Task: find which of 11 crystals that contain strontium has a formation energy of -2.2746 eV/atom, within 0.1000 eV/atom. Formation energy is calculated one candidate at a time with PBEsol in GPAW.

The table lists the volume per atom of every candidate, taken from earlier calculations.

```
candidate             volume per atom (Å³)
SrSbBr (Fdd2)                       33.437
Sr2CuWO6 (Fm-3m)                    12.302
SrPt2 (cubic Laves)                 19.502
SrVNiAs2 (I-4m2)                    19.020
BaSrTi2O6 (Imm2)                    12.317
Na4SrCS (P-6m2)                     23.235
SrPd2As2 (I4/mmm)                   19.506
SrPt2As2 (P4/nmm)                   19.685
Sr4Fe3MoO12 (P4/mmm)                11.505
Sr3TiNb2O9 (P-3m1)                  12.570
SrPd4Pt (Cmmm)                      18.136
```

Among crystals that contain strontium, a larger volume per atom has mostly gone with a higher formation energy in earlier results. The search uses this to choose candidates.

1. SrPt2As2 is calculated first and gives -0.7602 eV/atom.
2. The value is too high. Sr4Fe3MoO12, whose volume per atom is smaller at 11.505 Å³, gives -2.2338 eV/atom.

The result lies within the tolerance, so the search stops at this crystal.